## A target elastic constant C13 among crystals that contain potassium

Calculations with MACE-MPA-0 in MACE are run on one candidate at a time to find which of 14 crystals that contain potassium has an elastic constant C13 of 21.0 GPa, within 4.0 GPa.

The following table lists the candidates together with their formation energy, which earlier calculations had already provided.

```
candidate  structure  formation energy (eV/atom)
KRu2BiO6      P4/mmm                     -1.2071
KZn4AsO3       P-6m2                     -1.0610
KCa4AsO3       P-6m2                     -1.9761
KZn4BiO3       P-6m2                     -1.0015
K5Sr2Bi3      I4/mmm                     -0.5270
KMg4As2P      P4/mmm                     -0.6179
KSr2AsCl2      P-6m2                     -1.7506
RbKCd2O3        R-3m                     -0.8860
KHf2BiO6      P4/mmm                     -2.7703
KScPBr           R3m                     -1.3329
KCeTiO4       P4/nmm                     -3.0906
KPbAs       P6_3/mmc                     -0.1873
K2TaSbO6      P4/mmm                     -2.2381
KTlI2         P4/mmm                     -1.1565
```

For crystals that contain potassium, earlier results show that the formation energy and the elastic constant C13 mostly move in opposite directions, with a higher formation energy usually meaning a lower elastic constant C13. This pattern guided which candidates were tried. The search starts with KMg4As2P, whose elastic constant C13 comes out at 13.0 GPa. To bring the value up, the search turns to RbKCd2O3, which has a lower formation energy of -0.8860 eV/atom. Its result is -0.8 GPa. Contrary to the rule of thumb, RbKCd2O3 took the value further from the target. The formation energy evidently does not decide the outcome by itself, and the search goes on. Since the value lies below the target, the search moves to a lower formation energy and takes KScPBr (-1.3329 eV/atom), which yields 22.0 GPa. That result matches the target of 21.0 GPa, so this crystal is the one that was sought.